Effect of pressure on the volume per atom of Ge (diamond)

The aim is to find the pressure at which the volume per atom of Ge (diamond) reaches 22.2 Å³, within 0.1 Å³. This is determined by calculations with PBEsol in VASP. No settings other than 0, 2, 4 and 8 GPa are accessible to calculation.

The first run, at 0 GPa, gives 22.8 Å³. At this stage the result was too high. It is known that pressure lowers the volume per atom. Accordingly, the search moved to 2 GPa, where the calculated value was 22.2 Å³. As this is within the tolerance of the target value, no further runs were made. The search required two runs.